For AlInAsP (R3m), I look for the biaxial strain in the (10-10) plane that brings the minimum direct gap to 1.33 eV, with a tolerance of 0.02 eV. Each run is an HSE06@PBE calculation in GPAW. For the structures themselves I relied on a prior relaxation with PBEsol. The settings at which I am able to carry out runs are -2, -1, 0, +1 and +2 %.

I begin at 0 %, which gives 1.51 eV. The value is too high. With only one run I cannot tell in which direction to move, so I try -2 % next and obtain 1.55 eV. The direction was wrong. On the other side, at +1 %, the value is 1.32 eV. With this I have reached 1.33 eV within the tolerance, after three runs in all.